Target: a maximum zone-centre phonon frequency without LO shift of 1650.62 cm⁻¹ ± 2.00 cm⁻¹ for C (diamond). The setting varied is shear strain between [001] and [110], and each run is an AIREBO calculation in LAMMPS. The available settings are limited to 0, +1.12, +2.25 and +3.38 %.

A first calculation at 0 % returns 1627.73 cm⁻¹. An undershoot at the very first run, which used the outermost setting, leaves a single direction open. Moving one step in that direction, to +1.12 %, gives 1651.05 cm⁻¹. That lies close enough to 1650.62 cm⁻¹, and the search stops after two runs. For exactly 1650.62 cm⁻¹, interpolation between runs gives a setting of about +1.10 %.